Calculations with AM05 in VASP locate the biaxial strain in the (001) plane that brings the mean nearest-neighbour distance of SiGeN2O (Cm) to 1.6931 Å, within 0.0005 Å. The runs are restricted to -3.6, -2.4, -1.2 and 0 %.

Run one, at 0 %, gives 1.7025 Å. The value so far is too high. Since stretching a crystal usually moves its atoms apart, the next run uses −1.2 %, which gives 1.6990 Å.

A linear estimate places the target at about −3.2 %. The run at the nearest setting, −3.6 %, yields 1.6929 Å. The target of 1.6931 Å is thus met within the tolerance.